## Search of crystals of space group R3 by band gap

Task: among 11 crystals of space group R3, find one with a band gap of 3.113 eV, within 0.200 eV. Each candidate is calculated in turn with LDA in VASP. The crystal structures were relaxed beforehand with a different method, PBEsol.

For every candidate, the mean atomic mass is already available:

```
candidate    mean atomic mass (u)
Sc3GaO6                        30
ScGaO3                         33
GeSn6C5                        70
LuAlIn2O6                      53
Al4CoPt3                       94
La4Y2O9                        58
Si7Ge                          34
Li4TaNb3O12                    34
Hf3Ge3N8                       62
Si3Ge3N8                       30
NaLiTaNbO6                     40
```

The rule for crystals of space group R3 is simple. A higher mean atomic mass mostly comes with a smaller band gap. So mean atomic mass guides the search.

The first candidate is LuAlIn2O6. Its band gap comes out as 2.532 eV.

The result is below the target. We pick a crystal with a lower mean atomic mass. This is NaLiTaNbO6, at 40 u. It gives 3.086 eV.

This crystal matches the target. The search ends.